## Searching crystals that contain titanium for a crystal with the wanted formation energy

Which of 8 crystals that contain titanium has a formation energy of -2.905 eV/atom, to within 0.100 eV/atom? I answer it with PBEsol in VASP, one candidate after another. The volume per atom of each candidate is known from earlier calculations and appears in the table below.

| candidate | structure | volume per atom (Å³) |
|---|---|---|
| Zr2TiO6 | I4/mmm | 10.30 |
| TiSi3O8 | Pmmm | 8.53 |
| TiMoN2 | R3m | 11.77 |
| TiTa3C4 | Pm-3m | 10.73 |
| Ti2IrSi2 | P4/mbm | 14.39 |
| Li2TiAl | Heusler | 14.47 |
| Ti2CuW3 | C2 | 15.28 |
| BaTiB2O6 | R-3 | 11.98 |

For crystals that contain titanium, earlier results show the volume per atom and the formation energy mostly rising together. I use this to pick the next candidate.

1. Ti2IrSi2 goes first, at -0.966 eV/atom.
2. Too high, so I move to a smaller volume per atom. TiTa3C4 has 10.73 Å³ and comes out at -0.778 eV/atom.
3. Against the rule of thumb, TiTa3C4 takes me further from the target. Clearly more than the volume per atom matters. Since the result lies above the target, I pick TiSi3O8, whose volume per atom is smaller at 8.53 Å³. It gives -2.842 eV/atom.

This lies within the tolerance, so the search ends with this crystal after three runs.